**A search among crystals of space group I-4 for a given shear modulus**

Among 8 crystals of space group I-4, one with a shear modulus of 57.0 GPa (tolerance 2.0 GPa) is sought. Candidates are calculated one after the other with LDA in the unnamed code.

For each candidate, the formation energy is already known from previous calculations. The values are:

| candidate | formation energy (eV/atom) |
|---|---|
| Ca2WMoO8 | -2.91 |
| BiPS4 | -0.32 |
| ScPO4 | -3.09 |
| InPS4 | -0.47 |
| TiSnS4 | -0.75 |
| YScV2O8 | -3.26 |
| Mg2SiGeAs4 | -0.28 |
| TiSi5N8 | -1.34 |

In earlier results for crystals of space group I-4, crystals with a higher formation energy were mostly found to have a lower shear modulus. This is taken into account when selecting the next candidate.

The first candidate is BiPS4, and its shear modulus comes out as 9.1 GPa. Since the value is too low, the next candidate is Ca2WMoO8, with a lower formation energy of -2.91 eV/atom. Its result is 32.7 GPa. The result lies below the target. We therefore move to a lower formation energy and calculate YScV2O8 (-3.26 eV/atom), which yields 58.2 GPa. It matches the target of 57.0 GPa within the tolerance, and the search stops after three runs.